The goal is to find, among 10 films with (11-20) faces that contain nitrogen, a crystal with an electron affinity of 4.179 eV. A deviation of 0.050 eV is accepted. The electron affinity of each candidate is computed separately with LDA in GPAW. The atomic positions and cell shapes were taken from a prior PBE relaxation.

Earlier calculations give the band gap for every candidate. The following table lists them.

| candidate | crystal structure | film | band gap (eV) |
|---|---|---|---|
| Al2PN(11-20) | R3m | 7.0 Å | 1.274 |
| Ga2In2AsPN2(11-20) | – | 7 Å, P at the surface | 0.210 |
| Ga2In2SbAsN2(11-20) | – | 7 Å, Sb at the surface | 0.205 |
| Ga2PN(11-20) | P3m1 | 3.6 Å | 2.200 |
| GaAlN2(11-20) | P3m1 | 6.3 Å | 2.171 |
| In2PN(11-20) | P3m1 | 9.7 Å | 0.288 |
| TiHgN2(11-20) | P3m1 | 6.9 Å | 1.438 |
| InAlN2(11-20) | R3m | 10.0 Å | 0.796 |
| CaCN2(11-20) | R-3m | 9.3 Å | 2.741 |
| ZnSiN2(11-20) | P3m1 | 6.1 Å | 1.310 |

Within films with (11-20) faces that contain nitrogen, the band gaps and electron affinities from earlier results mostly move in opposite directions. A larger band gap thus points to a smaller electron affinity. This guides which candidate is tried next.

First, Ga2PN(11-20) is calculated. The result is 3.373 eV.

The value is below the target. The next candidate needs a smaller band gap. TiHgN2(11-20) has 1.438 eV and gives 3.474 eV.

The result falls short of the target. So we choose InAlN2(11-20), whose band gap is smaller at 0.796 eV. Its result is 4.711 eV.

The target is estimated at a band gap of about 1.072 eV by a straight line through the last two points, and Al2PN(11-20), with 1.274 eV, is the closest remaining choice. It gives 4.101 eV.

The search does not find the wanted crystal. Its band gap is expected between 0.796 eV and 1.274 eV, according to the results and the guiding rule. No untried candidate has a band gap in that interval. The best result so far belongs to Al2PN(11-20), with 4.101 eV. This conclusion rests on four runs in total.